# Finding a crystal with a chosen Young's modulus among crystals of space group F-43m

The goal is a Young's modulus of 87.53 GPa, within 9.00 GPa, found among 13 crystals of space group F-43m. The Young's modulus of each candidate is calculated in turn with PET-OMat-S in UPET.

For reference, the table below gives the volume per atom of the candidates, taken from earlier calculations.

<table>
<tr><th>candidate</th><th>volume per atom (Å³)</th></tr>
<tr><td>LiMgHgPd</td><td>17.40</td></tr>
<tr><td>CsKNaAlH6</td><td>14.90</td></tr>
<tr><td>LiInCuAu</td><td>15.94</td></tr>
<tr><td>TaCo4W</td><td>12.30</td></tr>
<tr><td>MnCoRhGe</td><td>13.03</td></tr>
<tr><td>ZnCr4NiSe8</td><td>20.39</td></tr>
<tr><td>ZrTiIrMo</td><td>16.65</td></tr>
<tr><td>ErYInCd</td><td>26.04</td></tr>
<tr><td>AlAgPtRu</td><td>15.15</td></tr>
<tr><td>ErAg4Re</td><td>18.95</td></tr>
<tr><td>BeFeNiSi</td><td>9.81</td></tr>
<tr><td>ZnBe4Ag</td><td>10.41</td></tr>
<tr><td>TiMnRhGe</td><td>13.39</td></tr>
</table>

Among crystals of space group F-43m, a larger volume per atom has mostly gone with a lower Young's modulus in earlier results. That guides the choice here.

First up is BeFeNiSi, with a Young's modulus of 273.92 GPa. The result is too high. We move to ErAg4Re, whose volume per atom is larger at 18.95 Å³, and get 90.05 GPa. This crystal meets the target, and we stop.